Searching among crystals of three elements for a chosen effective electron mass

We want to find, among 10 crystals of three elements, one whose effective electron mass is 0.196 mₑ to within 0.040 mₑ. Each candidate is calculated in turn with PBE in Quantum ESPRESSO 7.5. The crystal structures had been relaxed beforehand with PBEsol.

Earlier calculations give the band gap for every candidate, as listed in the following table.

| candidate | structure | band gap (eV) |
|---|---|---|
| NbAlO4 | P2/c | 3.28 |
| InAlSb2 | P-4m2 | 0.52 |
| Sc3In2N5 | R-3m | 1.21 |
| Lu3InN4 | P4/mmm | 0.59 |
| AlInO3 | P6_3/mmc | 2.38 |
| NaLiS2 | P3m1 | 1.19 |
| RbLaS2 | R-3m | 2.62 |
| Al4SeS3 | Pm | 1.79 |
| SnPbO3 | cubic perovskite | 1.44 |
| ZnHgS2 | P3m1 | 0.49 |

For crystals of three elements, a larger band gap mostly goes with a larger effective electron mass, as earlier results show. We use this to choose among the candidates.

1. The first candidate is RbLaS2, and its effective electron mass comes out as 0.657 mₑ.
2. Being above the target, this points to a smaller band gap, so we try SnPbO3 at 1.44 eV. It yields 0.247 mₑ.
3. The last two results, taken along a straight line, point to a band gap of about 1.29 eV. Among those left, Sc3In2N5 with 1.21 eV is nearest, and it gives 0.626 mₑ.
4. Here the rule of thumb fails: Sc3In2N5 lies further from the target, which shows that the band gap is not the only factor. Being above the target, this points to a smaller band gap, so we try ZnHgS2 at 0.49 eV. It yields 0.078 mₑ.
5. Following a straight line through the previous two results leads to a band gap of about 0.65 eV, so the next candidate is Lu3InN4, at 0.59 eV. It gives 0.221 mₑ.

This crystal is the one we were looking for, found after five runs.